Worked exercise: searching crystals that contain mercury for a given band gap on the k-point mesh

We look for a crystal with a band gap on the k-point mesh of 1.52 eV, give or take 0.05 eV, among 11 crystals that contain mercury. The calculations use PBE+U in VASP 6.6.1 and are done for one candidate at a time. Gaps under 0.1 eV are given as zero. To guide the search, we use the mean atomic mass of each candidate, which is already available:

| candidate | structure | mean atomic mass (u) |
|---|---|---|
| NiHg3O4 | P6_3mc | 90.56 |
| NiHgAs2O7 | C2/c | 47.37 |
| VAg5HgO6 | P-31c | 68.22 |
| FeAgHgF6 | P-31c | 53.14 |
| EuHgSnSe4 | Ama2 | 112.45 |
| Cs2MnHgF6 | I4/mmm | 63.53 |
| MnHg2As2O9 | I4cm | 53.57 |
| MnFeHgO4 | Pc | 53.62 |
| Eu2Zn3Hg6 | R-3c | 154.87 |
| CsVHgF6 | Imma | 55.38 |
| Mn2HgF6 | P4_2/mnm | 47.16 |

Since earlier results for crystals that contain mercury show the band gap on the k-point mesh mostly falling as the mean atomic mass rises, we choose candidates with this in mind.

A calculation for MnHg2As2O9 comes first and yields 0.13 eV.

The result is below the target. The next candidate should have a lower mean atomic mass, so we take Mn2HgF6 (47.16 u) and obtain 1.50 eV.

We have found the crystal we were looking for, which ends the search.